Calculations with revPBE in the unnamed code determine at which volume per atom the pressure of Zr (diamond) reaches -0.1 GPa within 0.3 GPa. Computations were restricted to 29.417, 31.976, 33.255 and 35.813 Å³.

We start at 29.417 Å³, which gives 3.0 GPa. The current value is too high, and a smaller volume means a higher pressure. Accordingly, 33.255 Å³ is tried next and yields -1.1 GPa.

From a straight line through the last two results, the target lies at about 32.3 Å³. We run at 31.976 Å³, the nearest setting available, and obtain 0.0 GPa. This lies within tolerance, so the search stops after three runs.